Tuning the density of TaGe2 (P6_222) by varying the biaxial strain in the (10-10) plane

This search looked for the biaxial strain in the (10-10) plane that gave TaGe2 (P6_222) a density of 12.13 g/cm³, within 0.04 g/cm³. The density was calculated with PET-MAD-S 1.6, using UPET. Calculations could be done only for the settings -4.5, -3, -1.5 and 0 %, and no values between or beyond these were available.

The search began at 0 %, with a result of 11.34 g/cm³. At this point the value was too low. From physics, stretching a crystal usually lowers its density. Following this, −1.5 % was run next and gave 11.61 g/cm³. From a straight line through the two most recent runs, the target lay at about −4.4 %. The next run was made at −4.5 %, the nearest available setting, and gave 12.11 g/cm³. Since this lay within the tolerance, no further runs were needed, and three runs had been made in total.